## The biaxial strain in the (111) plane that gives Ni3Pt (Cu3Au type) a chosen volume per atom

At what biaxial strain in the (111) plane does the volume per atom of Ni3Pt (Cu3Au type) come to 11.869 Å³, within a tolerance of 0.020 Å³? Calculations with TM in VASP are used to find out. For this question the available runs cover -1, 0, +1 and +2 % only.

The first run, at 0 %, gives 11.714 Å³.

So far the result is too low. It is known that stretching a crystal usually gives it more volume, so +1 % is the natural next step, and it gives 11.867 Å³.

At +1 % the calculation gives 11.867 Å³, which is close enough to 11.869 Å³. In all, two runs were needed.